# Strain normal to the plane of NbRuO4 (Cmmm) against biaxial strain in the (010) plane, aiming for a target value

Aim: find the biaxial strain in the (010) plane at which NbRuO4 (Cmmm) has a strain normal to the plane of -0.43 %, within 0.04 %. The runs use PET-MAD-S 1.6 in UPET. For reference, the available settings are -1, -0.5, +0.5 and +1 %, and no others.

A first calculation at -1 % comes out at 0.38 %.

-0.5 % was chosen next because a crystal that is stretched in a plane usually gets thinner across it and the last value was too high. It comes out at 0.18 %.

The last two runs, joined by a straight line, point to roughly +1.02 %. Running at +1 %, the nearest available, gives -0.41 %.

That is within the tolerance of the target, so the search stops here after three runs.